We are looking for a crystal among 12 crystals that contain zinc whose mean nearest-neighbour distance is 2.18 Å to within 0.04 Å. The mean nearest-neighbour distance is calculated for one candidate after another, using PBEsol in GPAW. The table below gives the known mean atomic mass of each candidate.

<table>
<tr><th>candidate</th><th>mean atomic mass (u)</th></tr>
<tr><td>Mg3ZnSO3 (Amm2)</td><td>27.3</td></tr>
<tr><td>ZnHgSe2 (R3m)</td><td>106.0</td></tr>
<tr><td>ZnSiO3 (Cm)</td><td>28.3</td></tr>
<tr><td>Zn3CdS4 (P3m1)</td><td>54.6</td></tr>
<tr><td>Zn2Cd2SnTe5 (P1)</td><td>111.2</td></tr>
<tr><td>ZnSiO3 (R3c)</td><td>28.3</td></tr>
<tr><td>Ti2ZnSi (Pmmm)</td><td>47.3</td></tr>
<tr><td>ZnAu2SnO4 (P-3m1)</td><td>80.3</td></tr>
<tr><td>ZnPbSe2 (P4/mmm)</td><td>107.6</td></tr>
<tr><td>ZnGeN2 (P3m1)</td><td>41.5</td></tr>
<tr><td>ZnCd3S4 (P-43m)</td><td>66.4</td></tr>
<tr><td>KZnAs (P-6m2)</td><td>59.8</td></tr>
</table>

Earlier results for crystals that contain zinc show that those with a higher mean atomic mass mostly have a larger mean nearest-neighbour distance. We used this to guide our choice of candidates. We start with KZnAs. Its mean nearest-neighbour distance is 2.79 Å. Since we are above the target, we look for a lower mean atomic mass. For Mg3ZnSO3 it is 27.3 u, and the result is 2.16 Å. So this is the crystal that was sought, and the search ends at this point.